### Selecting crystals of space group P3m1 by band gap

The target is a band gap of 1.000 eV, within 0.060 eV, among 11 crystals of space group P3m1. Each candidate is calculated in turn with LDA (VWN), using FLEUR MaX-R8.1. Relaxed structures served as input, obtained beforehand with PBEsol. The mean atomic mass of each candidate is already known:

```
candidate  mean atomic mass (u)
Zn3CdO4                    46.6
Ag2ICl                     94.5
ZnCd2S3                    64.4
ScAlB2N4                   18.7
Al2CS                      24.5
InAlN2                     42.5
Zn2HgS3                    71.3
ZrWN                       96.4
Cd3HgSeS3                  89.1
Nb3CrMoN5                  49.7
ZnPbSe2                   107.6
```

For crystals of space group P3m1, earlier results show that the band gap is mostly smaller where the mean atomic mass is higher. This rule guides which candidate comes next. Al2CS comes first. Its band gap is 1.571 eV. Since the result exceeds the target, Nb3CrMoN5 follows, its mean atomic mass being higher at 49.7 u. The result is 0.000 eV. Linear estimate: a mean atomic mass near 33.7 u. The closest remaining candidate is InAlN2, at 42.5 u, with a result of 0.996 eV. The answer is InAlN2, whose result of 0.996 eV meets the target after three runs.